## Adjusting the band gap of Zn2SiGeP4 (Pc) by biaxial strain in the (010) plane

This section describes a search for the biaxial strain in the (010) plane that brings the band gap of Zn2SiGeP4 (Pc) to 1.492 eV, within 0.010 eV. All runs use mBJ in VASP. The geometries were taken from an earlier relaxation carried out with r2SCAN. Calculations are available only at the following settings: 0, +1.2, +2.4 and +3.6 %.

An initial calculation at 0 % yields 1.786 eV. At the extreme setting used first, the computed value is too high. The remaining settings lie on a single side, and +2.4 % is taken next. It gives 1.614 eV.

A straight line through the last two runs reaches the target at about +4.1 %. The nearest available setting is +3.6 %, which gives 1.496 eV. This value agrees with the target of 1.492 eV within the tolerance, so no further run is required.